Target: minimum direct gap of KCl (rock salt) equal to 5.165 eV, within 0.008 eV. The biaxial strain in the (110) plane needed is found from PBEsol calculations in Quantum ESPRESSO. Runs are possible only at the following settings: -2, -1, 0, +1 and +2 %.

A first run at 0 % gives 5.136 eV. The value is below the target. A second run at +2 % is made to find the direction and gives 5.012 eV.

Moving the other way, to -1 %, a value of 5.160 eV is obtained. The result lies within the tolerance of the target, so the search was ended after three runs.

A record of all runs, in chronological order, is given below.

\begin{tabular}{lr}
\hline
strain (\%) & minimum direct gap (eV) \\
\hline
0 & 5.136 \\
2 & 5.012 \\
-1 & 5.160 \\
\hline
\end{tabular}